I am looking for a crystal among 15 crystals of space group Amm2 whose formation energy is -2.436 eV/atom, give or take 0.100 eV/atom. Each candidate is calculated separately with PBE in the unnamed plane-wave code. I collected the mean nearest-neighbour distance of the candidates from earlier calculations in the following table.

```
candidate,mean nearest-neighbour distance (Å)
MgZnCd2S2O2,2.1448
Zr2HfTiO8,2.0053
SrCaHf2O6,2.1224
Ga4AsP3,2.3956
ScBi3Se2O4,2.3884
Ta2NbPO10,1.7640
Sr8Au5Pt3As8,2.7946
SrSc4PbO8,2.1573
WSnO5,1.9100
SiGe4SnPb2,2.5927
K5LiS6,2.5982
MgZnCd2S4,2.4357
SrNd4PbO8,2.3607
Ti2Pb2SO5,2.0499
NbAlPb2O6,2.0630
```

Among crystals of space group Amm2, a larger mean nearest-neighbour distance has mostly gone with a higher formation energy in earlier results, so I chose the next candidate on that basis.

The first calculation, for Ti2Pb2SO5, gives a formation energy of -2.069 eV/atom. The value lies above the target, which points to a smaller mean nearest-neighbour distance. The next candidate is WSnO5, with 1.9100 Å, and it yields -1.764 eV/atom. Contrary to the rule, WSnO5 ends up further from the target. Mean nearest-neighbour distance does not decide everything, and the search goes on. Since the result is above the target, I picked a crystal with a smaller mean nearest-neighbour distance: Ta2NbPO10, at 1.7640 Å. It gives -2.482 eV/atom. This is the crystal I was looking for, so the search ends here.